CuPt (P4/mmm), density. Want 16.87 g/cm³, within 0.05 g/cm³. Will scan pressure. MEAM calculations in LAMMPS. We can compute at 0, 3, 6, 9 and 12 GPa and at no other settings.

At 0 GPa the value is 15.90 g/cm³. 3 GPa is next, because pressure raises the density and the value so far is too low. It gives 16.16 g/cm³. By a straight line through the last two points, the target lies at about 11.2 GPa. The run at 12 GPa, the closest setting available, gives 16.86 g/cm³. This is within the tolerance of the target. The search ends.